The aim is to determine the biaxial strain in its plane for which Si3C5 (single layer) attains a mean nearest-neighbour distance of 1.586 Å, within a tolerance of 0.001 Å. The calculations are carried out in GPAW with r2SCAN. Calculations are available only at the following settings: -1.6, -0.8, 0, +0.8 and +1.6 %.

The first run, at -0.8 %, gives 1.579 Å.

So far the result is too low. It is known that stretching a crystal usually moves its atoms apart. The search therefore moves to 0 %, which yields 1.586 Å. This lies within the tolerance around the target of 1.586 Å, and the search ends after two runs.